# The Debye temperature of crystals of three elements: locating a crystal with a wanted value

Here it is shown how one of 11 crystals of three elements can be found with a Debye temperature within 10 K of 173 K. Each calculation is made with PET-MAD-S 1.6 in UPET and covers a single candidate.

The table below gives the known mean atomic mass of all candidates.

| candidate | structure | mean atomic mass (u) |
|---|---|---|
| Ta4CN2 | I4/mmm | 109.1 |
| YSc4N5 | I4/m | 33.9 |
| Zn4SeS3 | P-43m | 54.6 |
| TlCdAg2 | Pmm2 | 133.1 |
| NaMgF3 | Cmcm | 20.9 |
| Y2AlIn5 | I4/mmm | 97.4 |
| Ge4Te3Se | C2/m | 94.0 |
| SrCdF4 | P4/mmm | 46.0 |
| Al3As2P | P3m1 | 43.6 |
| TaNbO4 | Pmn2_1 | 56.3 |
| Zn3Cd5Te8 | Cm | 111.2 |

From earlier results it is known that, for crystals of three elements, the Debye temperature is mostly lower when the mean atomic mass is higher. This rule, which is limited to crystals of three elements, is followed here.

First, YSc4N5 is calculated, and a value of 813 K is found. This result is too high, so a crystal with a higher mean atomic mass is chosen next: TlCdAg2, whose mean atomic mass is 133.1 u. It gives 144 K. This result is too low, so a crystal with a lower mean atomic mass is chosen next: Zn3Cd5Te8, whose mean atomic mass is 111.2 u. It gives 177 K. Since the result is close enough to the target, 173 K, this crystal is taken as the answer.